### Selection from crystals that contain gallium by band gap

Which of 11 crystals that contain gallium has a band gap of 5.9 eV, within 0.2 eV? Candidates were calculated one at a time with HSE06 in VASP. Before these calculations, the structures had been relaxed with PBE. Known values of the mean atomic mass for the candidates were as follows:

\begin{tabular}{lrr}
\hline
candidate & structure & mean atomic mass (u) \\
\hline
NaGaSi2O6 & C2/c & 24 \\
GaIn3O6 & R3 & 51 \\
AlGa2As2N & I-4m2 & 55 \\
Sc2Al3GaN6 & Cm & 27 \\
GaIn5As6 & Cm & 91 \\
GaInSnO5 & P2/m & 48 \\
Ga3InAsN3 & P3m1 & 55 \\
Al3Ga2P5 & I-4m2 & 38 \\
YAlGa3In3N8 & Pm & 49 \\
AlGa6InSb8 & F-43m & 96 \\
LaGaO3 & cubic perovskite & 51 \\
\hline
\end{tabular}

For crystals that contain gallium, a higher mean atomic mass had mostly gone with a smaller band gap in earlier results, and this was used to decide which candidate to try. The search began with Sc2Al3GaN6, which gave 2.6 eV. Too low, so the search moved to a lower mean atomic mass, choosing NaGaSi2O6 at 24 u. It gave 6.0 eV. This one fell within the tolerance and was taken as the result of the search for 5.9 eV.